Of 9 sheets that contain boron, which reaches an ionisation energy of 5.44 eV (tolerance 0.05 eV)? Each candidate is calculated in turn with HSE06@PBE in GPAW. The crystal structures were relaxed beforehand with PBEsol.

Earlier calculations give the following band gap for the candidates.

| candidate | band gap (eV) |
|---|---|
| AlBP2 | 2.296 |
| AlBAs2 | 2.200 |
| Al3BN4 | 4.152 |
| BP | 1.357 |
| BN | 5.639 |
| B3P2N | 1.515 |
| AlB3N4 | 5.131 |
| B3PN2 | 2.964 |
| BAs | 1.184 |

Among sheets that contain boron, those with a larger band gap have mostly had a higher ionisation energy in earlier results. The choice follows this trend. First run on Al3BN4: 6.22 eV. Since the value is above the target, AlBAs2 follows, with its smaller band gap of 2.200 eV. It gives 5.43 eV. This crystal is the one sought. Search complete.